We are looking for a crystal with a band gap of 3.422 eV, within 0.300 eV, among 16 crystals of space group Fm-3m that contain fluorine. The band gap of each candidate is calculated with PBEsol in FLEUR MaX-R8.1, one by one. The atomic positions and cell shapes come from an earlier relaxation with PBE.

To guide the search, the mean atomic mass of each candidate is listed below:

| candidate | mean atomic mass (u) |
|---|---|
| Cs2NaInF6 | 52 |
| Rb2CaMgF6 | 35 |
| K2SiF6 | 24 |
| Na2LiAlF6 | 19 |
| K2NaAlF6 | 24 |
| LiInTl2F6 | 64 |
| Cs2GaTlF6 | 65 |
| Cs2RbYF6 | 55 |
| Cs2NaBiF6 | 61 |
| Rb2CdHgF6 | 60 |
| RbIn2MoF6 | 53 |
| Rb2TiAgF6 | 44 |
| KNaZn2F6 | 31 |
| TiTl2AgF6 | 68 |
| Cs2NaGaF6 | 47 |
| Cs2RbBiF6 | 67 |

Previous results give us a rule of thumb for crystals of space group Fm-3m that contain fluorine. When their mean atomic mass is higher, their band gap is mostly smaller, and this guides the choice.

We start with Rb2TiAgF6, which comes out at 0.000 eV. The value lies below the target. A crystal with a lower mean atomic mass should help, so Na2LiAlF6 (19 u) is next, giving 6.473 eV. A linear estimate from the last two results points to a mean atomic mass near 31 u. Of those still untested, KNaZn2F6 is closest at 31 u, and it comes out at 3.389 eV. That matches the target of 3.422 eV, so this crystal is the one the search was after.